# Adjusting the volume per atom of SrLi2Ga2 (I4/mmm) by biaxial strain in the (001) plane

This section follows a search for the biaxial strain in the (001) plane at which the volume per atom of SrLi2Ga2 (I4/mmm) equals 23.062 Å³ within 0.050 Å³, using PBE in SIESTA 5.4.2. The calculations can only be run at the following settings: 0, +1, +2 and +3 %.

The first run, at +3 %, gives 23.351 Å³. As stretching a crystal usually gives it more volume, and the present value is too high, the search moves towards +1 %. With this setting we obtain 22.738 Å³. From a straight line through the two latest points, the target should lie near +2.1 %. The closest setting available, +2 %, yields 23.029 Å³. This is within the tolerance of the target, so the search ends here.